**Finding the biaxial strain in the (001) plane at which Ti4CN (I-4m2) reaches a chosen density**

For Ti4CN (I-4m2), we look for the biaxial strain in the (001) plane at which the density comes to 4.709 g/cm³, allowing a deviation of 0.007 g/cm³. Each run uses PBEsol in Quantum ESPRESSO 7.5. Calculations are available only at the following settings: -1, -0.5, 0, +0.5 and +1 %.

Starting at 0 %, the calculation yields 4.748 g/cm³. Recall that stretching a crystal usually lowers its density. The value so far being too high, the next run takes +0.5 %, and the result is 4.714 g/cm³. Here the result meets the target within the tolerance, and the search is complete after two runs.